Tuning the volume per atom of CdP2 (Pna2_1) by biaxial strain in the (100) plane

At what biaxial strain in the (100) plane is the volume per atom of CdP2 (Pna2_1) equal to 23.64 Å³, within 0.04 Å³? PET-MAD-S 1.6 calculations in UPET give the answer. Calculations can be done at -1, 0, +1 and +2 % and at no other setting.

The search starts at 0 %, with a result of 23.36 Å³.

The value so far is too low. Since stretching a crystal usually gives it more volume, the next setting is +1 %. It gives 23.62 Å³. That result is close enough to 23.64 Å³. The search stops after two runs.